**Target density for TiTaSiGe (Pmmm): scan of biaxial strain in the (001) plane**

The density of TiTaSiGe (Pmmm) is to reach 8.466 g/cm³ within 0.010 g/cm³. The biaxial strain in the (001) plane needed is found by calculations with PET-OMat-S in UPET. Only the settings -2, -1, 0, +1 and +2 % are available for runs.

The first run, at -1 %, gives 8.659 g/cm³. The value so far is too high. Since stretching a crystal usually lowers its density, the next setting is 0 %, which gives 8.569 g/cm³. A straight line through the last two results points to about +1.1 %. The nearest setting, +1 %, gives 8.500 g/cm³. Right direction, not far enough. Next +2 %: 8.439 g/cm³. No setting meets the target of 8.466 g/cm³. The neighbouring settings +1 % and +2 % bracket it, but neither is within tolerance. Closest is +2 % with 8.439 g/cm³. A linear interpolation reaches the target at about +1.6 %.